This section searches for the biaxial strain in the (0001) plane at which MnSbS3 (R-3) has an effective hole mass of 1.059 mₑ, within 0.040 mₑ. The runs use rVV10 in the unnamed code. No values are stored for settings other than -2.4, -1.6, -0.8 and 0 %.

The search opens with a run at −0.8 %, which gives 1.183 mₑ. At this point the value is too high. To find out which way to go, a run at 0 % is added, and it gives 1.037 mₑ. With 1.037 mₑ at 0 %, the target of 1.059 mₑ is met, and the search ends after two runs.